For TcN (Pm-3m), the density depends on the pressure. We look for the setting that gives 8.34 g/cm³, within 0.01 g/cm³, using LAK in VASP. The choice is restricted. Runs are possible at 0, 1.5, 3 and 6 GPa, and not at values in between.

A first calculation at 0 GPa gives 8.31 g/cm³. Here the result is too low. Since pressure raises the density, we can tell where to look rather than guess. The next run uses 1.5 GPa, and it yields 8.35 g/cm³. The result lies within the tolerance, so no further runs are needed. Between the runs, an interpolation places exactly 8.34 g/cm³ at about 1.12 GPa.